Question: which of these 13 crystals of space group R3m that contain arsenic reaches an elastic constant C33 of 102.4 GPa, within 2.0 GPa? I answer it by calculating candidates one by one with PET-OMat-S in UPET. I start from the mean nearest-neighbour distances found in earlier calculations, listed here for each candidate.

```
candidate,mean nearest-neighbour distance (Å)
Al2In2SbAs3,2.5716
Al4CdAs4S,2.4560
NiAgAsI,2.5940
NiAgAsBr,2.5224
NiAgAsCl,2.4494
Ga5As4P,2.4563
Al2Ga2Sb3As,2.6121
Al2B3As5,2.1794
AlIn4As2P3,2.5531
Al4CdAs4Se,2.4896
Ga5As4N,2.3317
Li2Zn2AsP,2.5152
K4CdAsP,2.9753
```

Earlier results for crystals of space group R3m that contain arsenic show that those with a larger mean nearest-neighbour distance mostly have a lower elastic constant C33. I use this to choose the next candidate.

The first candidate is Ga5As4N. Its elastic constant C33 is 147.4 GPa. Too high. I move to a larger mean nearest-neighbour distance and choose NiAgAsBr (2.5224 Å), which gives 104.5 GPa. The value is too high, so the next candidate is AlIn4As2P3, with a larger mean nearest-neighbour distance of 2.5531 Å. It yields 113.5 GPa. The value for AlIn4As2P3 moved the wrong way. The mean nearest-neighbour distance is clearly not the only thing that counts, and I continue. To bring the value down I need a larger mean nearest-neighbour distance, so I calculate NiAgAsI (2.5940 Å) and find 105.3 GPa. To bring the value down I need a larger mean nearest-neighbour distance, so I calculate Al2Ga2Sb3As (2.6121 Å) and find 104.4 GPa. This is the crystal I was looking for, found after five runs.